Among 10 crystals that contain rubidium, find one with a longitudinal speed of sound of 2.881 km/s to within 0.200 km/s. Each candidate needs its own MACE-MPA-0 calculation in MACE.

We start from known values. Earlier calculations give the mean nearest-neighbour distance listed here for each candidate.

| candidate | mean nearest-neighbour distance (Å) |
|---|---|
| RbNbO3 (cubic perovskite) | 2.2208 |
| RbKTe3 (Cmc2_1) | 3.1893 |
| Cs3RbPb4Br12 (Pm) | 3.1494 |
| RbScSiO4 (P6_3) | 1.8923 |
| RbLaAu4O8 (I-4) | 2.1227 |
| RbCuAgBr4 (P4/nmm) | 2.7208 |
| Rb3I2Br (P-3m1) | 3.6219 |
| Rb2KAuO (P4/mmm) | 2.9291 |
| Rb2PtH4 (I4/mmm) | 2.0366 |
| RbHf2AlO6 (P4/mmm) | 2.0432 |

Earlier work on crystals that contain rubidium helps here. In those crystals, the longitudinal speed of sound mostly falls as the mean nearest-neighbour distance rises. So we pick candidates accordingly.

1. Rb2KAuO comes first. Its longitudinal speed of sound is 2.572 km/s.
2. Too low. The next candidate should have a smaller mean nearest-neighbour distance. We take RbCuAgBr4 (2.7208 Å), which gives 2.781 km/s.

This crystal meets the target of 2.881 km/s. The search is complete.